At what biaxial strain in the (001) plane does the maximum zone-centre phonon frequency without LO shift of InP (zinc blende) come to 290 cm⁻¹, within 1 cm⁻¹? This is answered by calculations with PBEsol, carried out in VASP 6.6.1. The settings covered by the runs are -1, 0, +1 and +2 %. No other settings can be checked with this data.

The first run, at 0 %, gives 295 cm⁻¹. Too high so far. A second point is needed to find the direction, and the run at -1 % gives 301 cm⁻¹. Following a straight line through the two most recent runs, the target would be met at roughly +0.8 %. At +1 %, the nearest setting, the result is 293 cm⁻¹. A linear estimate from the last two runs gives about +1.8 %. The next run is therefore at +2 %, the nearest available setting, and the result is 290 cm⁻¹. This is within the tolerance, and the search ends after four runs.